## Selecting from crystals of space group Pm on the basis of longitudinal speed of sound

Which of 10 crystals of space group Pm has a longitudinal speed of sound of 10.4 km/s, within 0.3 km/s? To answer this, the longitudinal speed of sound is calculated candidate by candidate at the PBEsol level using VASP. The table below lists the previously known mean atomic mass of each candidate.

```
candidate    mean atomic mass (u)
Si10GeSn                     39.3
AlGaIn2SeS3                  62.7
Al8SbAs7                     53.9
Hf5GeN8                      76.9
Al5B3N8                      17.5
GaInAsP                      72.6
Zn4Te3Se                     90.4
Ga3InS4                      56.5
Si7SnC8                      25.7
In3SbAsP                     95.4
```

Earlier results for crystals of space group Pm indicate that those with a higher mean atomic mass mostly have a lower longitudinal speed of sound, and this trend guides the choice of candidates.

We begin with AlGaIn2SeS3, for which the longitudinal speed of sound is 3.7 km/s. With the value too low, a lower mean atomic mass is sought, and Al5B3N8 (17.5 u) is selected. It returns 11.2 km/s. The last two results, joined by a straight line, point to a mean atomic mass of about 22.3 u. Among the candidates left, Si7SnC8 is nearest, with 25.7 u, and gives 10.5 km/s. As this matches the target within the tolerance, the crystal sought has been found and the search terminates.